# Tuning the lattice parameter a of AgCl (rock salt) by pressure

This section determines, by PBE calculations in SIESTA, the pressure that brings the lattice parameter a of AgCl (rock salt) to 5.54 Å within 0.01 Å. Calculations are available only at the following settings: 0, 2, 4, 6 and 8 GPa.

Starting at 0 GPa, the result is 5.62 Å. Present result: too high. Relevant relation: pressure usually shortens the lattice parameters. Next setting: 2 GPa. Result at 2 GPa: 5.54 Å. The result lies within the tolerance, so the search ends here.